## Searching over the biaxial strain in the (001) plane for a chosen minimum optical phonon frequency of ZrSiS (P4/nmm)

Here the goal is a minimum optical phonon frequency of 138 cm⁻¹ for ZrSiS (P4/nmm), within 1 cm⁻¹, and the setting to vary is biaxial strain in the (001) plane. All runs use PBEsol in Quantum ESPRESSO 7.5. Runs were only possible at -2.4, -1.2, 0, +1.2 and +2.4 %, so the answer is limited to those points.

At 0 %, the first calculation comes out at 131 cm⁻¹.

To see which way to go from a value that is too low, a second run at -1.2 % is needed. It gives 135 cm⁻¹.

Linearly, the last two runs point to about -2.1 %. I used -2.4 %, the nearest setting, and got 138 cm⁻¹.

That is within tolerance of the target, so the search stops here.